At which pressure does the density of Ti2SnPbO6 (P4/mmm) reach 7.515 g/cm³, within 0.020 g/cm³? This is determined by calculations with PBEsol in Quantum ESPRESSO. No settings other than 0, 3, 6 and 9 GPa can be run.

The first run is made at 3 GPa. Result: 7.316 g/cm³.
The value so far is too low. Since pressure raises the density, the next setting was taken on the side this indicates: 9 GPa, which gave 7.521 g/cm³.
The value is within the tolerance, and the search was stopped here, after two runs.
The interpolated setting for 7.515 g/cm³ is about 8.82 GPa.